Task: among 9 crystals of space group Cmmm, find one with a mean nearest-neighbour distance of 3.11 Å, within 0.03 Å. The mean nearest-neighbour distance is calculated one candidate at a time with MACE-MPA-0 in MACE.

Each candidate comes with a known mean atomic mass, as follows:

```
candidate,mean atomic mass (u)
NiCu,61.12
Ba3Ni,117.67
Ba2YZn4O8,50.21
TaAsS4,64.02
TaAsSe4,95.29
TiTaAl2,70.70
Mn4AlGaB4,35.97
CdPt3O6,79.36
TaAsO4,53.31
```

For crystals of space group Cmmm, a higher mean atomic mass has mostly come with a larger mean nearest-neighbour distance in earlier results, and the choice uses this.

1. To begin, TaAsS4 was calculated. It gives 2.44 Å.
2. To bring the value up, the next candidate has a higher mean atomic mass: Ba3Ni (117.67 u). It returns 3.11 Å.

Done in two runs: this crystal is the one that was looked for.